Starting from 12 crystals of three elements, candidates were calculated one by one with PBE in the unnamed code to find one with a maximum zone-centre phonon frequency without LO shift of 539.1 cm⁻¹, within 20.0 cm⁻¹. The mean nearest-neighbour distance of each candidate was known from earlier calculations and is listed below.

| candidate | mean nearest-neighbour distance (Å) |
|---|---|
| AlGa3O6 (Cm) | 1.852 |
| CoIrSi2 (P2_1) | 2.373 |
| Co2SiGe (P4/mmm) | 2.477 |
| V2SiC (P4/mmm) | 2.274 |
| Ga2CO (P3m1) | 1.990 |
| ZnPbTe2 (I4/mcm) | 2.903 |
| Ti2CoSi (F-43m) | 2.607 |
| Si3Ge4Sn (P-4m2) | 2.467 |
| Rb2PtF6 (P-3m1) | 2.213 |
| CaInAs (P-62m) | 3.050 |
| LuAlO3 (R32) | 2.012 |
| Si2SnPb5 (P3m1) | 2.755 |

Candidates were chosen using a trend seen in earlier results for crystals of three elements, where a larger mean nearest-neighbour distance mostly came with a lower maximum zone-centre phonon frequency without LO shift.

Si2SnPb5 was taken as the first candidate. Its maximum zone-centre phonon frequency without LO shift was 407.5 cm⁻¹. The result was below the target, and the next candidate was chosen with a smaller mean nearest-neighbour distance. This was Co2SiGe (2.477 Å), which gave 275.3 cm⁻¹. The result for Co2SiGe moved away from the target, against the rule of thumb, so the mean nearest-neighbour distance was not all that mattered. The search continued. To raise the value, a smaller mean nearest-neighbour distance was needed. Ga2CO, with a mean nearest-neighbour distance of 1.990 Å, came next and gave 636.9 cm⁻¹. The straight line through the two latest results met the target at a mean nearest-neighbour distance of about 2.122 Å, and Rb2PtF6, at 2.213 Å, was the nearest candidate left. It gave 550.4 cm⁻¹. With this, the crystal matching 539.1 cm⁻¹ had been found, after four runs.